Calculations with HSE06 in VASP are used to find which of 15 crystals of space group Cmc2_1 reaches a minimum direct gap of 5.093 eV, within 0.200 eV. We go through the candidates one by one. These results rest on structures relaxed with r2SCAN, which is another method than the one used here. We start from what is known. The following table lists the mean atomic mass of each candidate.

<table>
<tr><th>candidate</th><th>mean atomic mass (u)</th></tr>
<tr><td>BaSrZnP2</td><td>70.5</td></tr>
<tr><td>BaSrCdP2</td><td>79.9</td></tr>
<tr><td>TaZn2N3</td><td>59.0</td></tr>
<tr><td>MgZn2Te3</td><td>89.6</td></tr>
<tr><td>Mg2SbN3</td><td>35.4</td></tr>
<tr><td>Al2O3</td><td>20.4</td></tr>
<tr><td>BaSrHgP2</td><td>97.5</td></tr>
<tr><td>In3As2P</td><td>87.5</td></tr>
<tr><td>MgZrTiO5</td><td>30.4</td></tr>
<tr><td>Al3As2P</td><td>43.6</td></tr>
<tr><td>B3SbP2</td><td>36.0</td></tr>
<tr><td>CdHg2SeS2</td><td>109.4</td></tr>
<tr><td>Mg2CdSeS2</td><td>50.7</td></tr>
<tr><td>VZn2N3</td><td>37.3</td></tr>
<tr><td>MgZn2S3</td><td>41.9</td></tr>
</table>

For crystals of space group Cmc2_1, earlier results suggest a pattern. Where the mean atomic mass is higher, the minimum direct gap is mostly smaller. We let this guide the search. We begin with BaSrZnP2. Its minimum direct gap comes out as 1.463 eV. That is too low, so next we pick a crystal with a lower mean atomic mass: MgZrTiO5, at 30.4 u. It gives 5.101 eV. That value is near enough to the target, and we stop here with this crystal.